## Screening crystals of space group Imm2 that contain selenium by formation energy

We search 12 crystals of space group Imm2 that contain selenium for a formation energy of -0.4395 eV/atom within 0.0400 eV/atom, calculating each candidate separately with PET-OMAD-S in UPET.

The table below lists the mean atomic mass of each candidate, which is already known.

```
candidate      mean atomic mass (u)
MgCd2SeS2                      65.4
InSb2AsTe4Se2                 110.2
BeCd4Te3Se2                    99.9
MgCd4Se4S                      82.2
BiAs3Te4Se2                   110.2
Zn3TeSeS                       72.5
GeSb2Te2Se2                   104.2
NbAg3Se4                       91.6
ZnCd4Te3Se2                   105.6
Mg5TeSe4                       56.5
BeCd2SeS2                      62.8
Sc2GeTeSeS2                    61.9
```

For crystals of space group Imm2 that contain selenium, earlier results link a higher mean atomic mass to a higher formation energy in most cases, and the choice of the next candidate follows this trend.

We start with MgCd2SeS2, whose formation energy comes out as -0.8449 eV/atom. Too low, so we choose MgCd4Se4S, whose mean atomic mass is higher at 82.2 u. Its result is -0.7181 eV/atom. That is too low, so the next candidate has a higher mean atomic mass: BeCd4Te3Se2, at 99.9 u. It gives -0.4173 eV/atom. This crystal meets the target, and the search ends.